Target for this series: a minimum direct gap of 7.69 eV for CSO (R3m), within 0.07 eV, by adjusting the pressure. Calculations are done with G0W0@r2SCAN in VASP. The structures used here are those obtained from a relaxation with HSE06+D3. No settings other than 0, 1.5, 3 and 4.5 GPa could be computed in this series.

At 0 GPa, the result was 9.11 eV.
Because the first run was made at the extreme setting and its result was too high, the search can proceed in one direction only. The run at 1.5 GPa followed and gave 8.46 eV.
A linear estimate from the last two results places the target near 3.3 GPa. The run at 3 GPa, the closest setting available, gave 8.04 eV.
A straight line through the last two runs reaches the target at about 4.2 GPa. The nearest available setting, 4.5 GPa, gave 7.69 eV.
The target is thus met within the tolerance, and the search concludes.